**Finding a crystal with a given effective hole mass among crystals that contain caesium**

The goal is an effective hole mass of 1.7 mₑ, within 0.1 mₑ. The candidates are 9 crystals that contain caesium. We compute them one by one using PW91 in SIESTA 5.4.2.

We start from what earlier calculations give us. That is the band gap of every candidate, listed below.

```
candidate	band gap (eV)
Cs2CaHgF6 (Fm-3m)	3.71
Cs2S3 (Cmc2_1)	1.32
Cs2Sn2Br3Cl3 (Amm2)	0.87
Cs2Pb2Br3Cl3 (Amm2)	1.96
Cs3CdPb2F9 (P-3m1)	3.81
Cs3Cd2PbF9 (P-3m1)	3.28
Cs2HgPdICl5 (I4mm)	1.04
Cs2HgPdI3Cl3 (Fmm2)	0.93
Cs2SnPbBr3Cl3 (Pm)	1.33
```

Here is a rule of thumb for crystals that contain caesium. When the band gap is larger, the effective hole mass is mostly larger, too. Earlier results support this, and we use it to choose. Take Cs2Pb2Br3Cl3 first. It gives 0.3 mₑ. Below target. We go to Cs2CaHgF6, with its larger band gap of 3.71 eV, and get 1.6 mₑ. That result falls inside the tolerance. The search ends here with this crystal, after two runs.